Screening crystals of space group R32 by minimum direct gap

I am looking for a crystal among 9 crystals of space group R32 whose minimum direct gap is 2.30 eV, within 0.20 eV. Each candidate is calculated in turn with HSE06@PBE in GPAW 26.7.0. The structures used here come from earlier relaxations with PBE. Here is the mean atomic mass of each candidate, known beforehand.

```
candidate	mean atomic mass (u)
LaLuAl2O6	46.4
RbBe2BO3F2	22.3
RbLiNb2O6	37.4
Ag3SI	96.5
AlInS3	47.6
Mg2SiCO6	18.5
MgHfAl2O6	35.3
GeO2	34.9
KBe2BO3F2	17.1
```

For crystals of space group R32, those whose mean atomic mass is higher have mostly had a minimum direct gap that is smaller, according to earlier results. That guides which candidate comes next.

Starting with RbLiNb2O6, the minimum direct gap is 3.54 eV. The result is above the target. I turn to a crystal with a higher mean atomic mass, LaLuAl2O6 (46.4 u), which gives 7.06 eV. LaLuAl2O6 does not follow the rule of thumb: its result moved away from the target. So mean atomic mass is not the whole story. The search goes on. Since the value is too high, a higher mean atomic mass is needed. Ag3SI has 96.5 u and gives 1.86 eV. Below target. The next choice is AlInS3, with a lower mean atomic mass of 47.6 u, giving 2.42 eV. The search is complete after four runs, since this crystal is the one that was looked for.